The search covers 12 crystals that contain fluorine. For each candidate, the unnamed code calculates the density with PBE. The target is 1.671 g/cm³, with a tolerance of 0.300 g/cm³.

The mean atomic mass of every candidate is already known and is listed below.

```
candidate     structure  mean atomic mass (u)
SeF           rock salt                  49.0
Li3SeF            Pm-3m                  23.8
NaF               Pm-3n                  21.0
TaF4              Im-3m                  51.4
SiF                R-3m                  23.5
ZrTl2F           I4/mmm                 129.7
HfF2             I4/mmm                  72.2
Sc2BF2             P3m1                  27.7
Hf3F2            P6/mmm                 114.7
NaF                  Cm                  21.0
Al2Cl2F          P6/mmm                  28.8
K2F        antifluorite                  32.4
```

For crystals that contain fluorine, earlier results show a trend. Where the mean atomic mass is higher, the density is mostly higher. The choice of candidates follows this trend.

The search starts with Hf3F2. The result is 8.502 g/cm³. The value is too high. K2F is calculated next, because its mean atomic mass of 32.4 u is lower. The result is 1.717 g/cm³. Its result matches the target of 1.671 g/cm³ within the tolerance. This crystal is the one sought.